The task is to find which of 13 crystals that contain tungsten has an elastic constant C33 of 484.78 GPa, within 20.00 GPa. For this, the elastic constant C33 of one candidate after another is calculated with PET-OMat-S, using UPET. For each candidate, the formation energy has been calculated before. The values are as follows.

| candidate | structure | formation energy (eV/atom) |
|---|---|---|
| WSnTe8 | P422 | 0.046 |
| HfV2WN4 | P3m1 | −0.985 |
| TaW2N3 | I4/mmm | −0.337 |
| TaNbWSi6 | I4mm | −0.387 |
| TiWSi2 | R-3m | 0.002 |
| ZrWSiN | R3m | −0.439 |
| TiW2 | I4/mmm | −0.049 |
| TiTaW2 | P4/mmm | −0.004 |
| TaCo6W | P-6m2 | −0.175 |
| TaWMoP3 | P3m1 | −0.658 |
| Zr2HfW3N6 | P-6 | −1.066 |
| Cu5W | P6_322 | 0.333 |
| WMo8 | I4/mmm | −0.003 |

From earlier results it is known that, for crystals that contain tungsten, the elastic constant C33 is mostly lower when the formation energy is higher. This rule, which is limited to crystals that contain tungsten, is followed here.

1. To begin with, the elastic constant C33 of TiTaW2 is calculated. It is 259.69 GPa.
2. A lower formation energy should bring the value up, so ZrWSiN is chosen, with −0.439 eV/atom. Its result is 224.23 GPa.
3. The result for ZrWSiN has moved away from the target, against the rule of thumb. So formation energy is not all that counts, and the search is continued. A lower formation energy should bring the value up, so HfV2WN4 is chosen, with −0.985 eV/atom. Its result is 695.36 GPa.
4. A straight line through the last two results puts the target at a formation energy of about −0.741 eV/atom. Of the remaining candidates, TaWMoP3 comes nearest, with −0.658 eV/atom, and gives 489.61 GPa.

A value of 489.61 GPa is found for TaWMoP3, which is close enough to 484.78 GPa. The search ends here, after four runs.